Which biaxial strain in the (111) plane gives the target density in Rb2AgSbCl6 (Fm-3m)

For Rb2AgSbCl6 (Fm-3m), the density is to be brought to 3.398 g/cm³ within 0.006 g/cm³ by choosing the biaxial strain in the (111) plane. Runs use PET-MAD-S 1.6 in UPET. Calculations are limited to -2.4, -1.2, 0, +1.2 and +2.4 %.

The first run, at -2.4 %, gives 3.459 g/cm³. So far the result is too high. It is known that stretching a crystal usually lowers its density. The search therefore moves to -1.2 %, which gives 3.427 g/cm³.

The last two runs, joined by a straight line, point to about -0.1 %. The run is made at 0 %, the nearest setting, and gives 3.396 g/cm³. The result is within the tolerance. The search is complete after three runs.

All runs described above, in the order they were made:

```
strain (%)  density (g/cm³)
-2.4                  3.459
-1.2                  3.427
0                     3.396
```